Using r2SCAN in VASP, I calculate the maximum zone-centre phonon frequency without LO shift of 9 crystals of space group P6_3/mmc one at a time until one gives 332.05 cm⁻¹ within 20.00 cm⁻¹.

For each candidate, the volume per atom is available from earlier calculations:

\begin{tabular}{lr}
\hline
candidate & volume per atom (Å³) \\
\hline
RbVCl3 & 26.4 \\
TaSi & 20.7 \\
Rb3Sb & 49.5 \\
TaGe & 21.8 \\
TaSn & 27.3 \\
CaAuAs & 22.4 \\
GaAuO2 & 12.1 \\
TaC & 13.1 \\
Rh & 13.8 \\
\hline
\end{tabular}

In earlier results for crystals of space group P6_3/mmc, the maximum zone-centre phonon frequency without LO shift mostly falls as the volume per atom rises, so a larger volume per atom points to a lower maximum zone-centre phonon frequency without LO shift. I picked candidates on that basis.

Starting with TaSi, I obtain a maximum zone-centre phonon frequency without LO shift of 465.30 cm⁻¹. To bring the value down, I pick RbVCl3, with a larger volume per atom (26.4 Å³), and get 334.09 cm⁻¹. It matches the target of 332.05 cm⁻¹, so the search ends with this crystal.